Working out the biaxial strain in the (001) plane needed for a given density in BaCo2CN (Fmmm)

We wanted to find the biaxial strain in the (001) plane at which BaCo2CN (Fmmm) had a density of 5.247 g/cm³, give or take 0.020 g/cm³. For that we ran MACE-MPA-0 in MACE. Only the settings -3, -1.5, 0, +1.5 and +3 % are admissible for the calculations.

At 0 %, the starting point, the calculation gave 5.455 g/cm³.

Since stretching a crystal usually lowers its density, and our value was too high, we went to +3 % next. It came out at 5.259 g/cm³.

This result was close enough to the target of 5.247 g/cm³, and the search ended after two runs.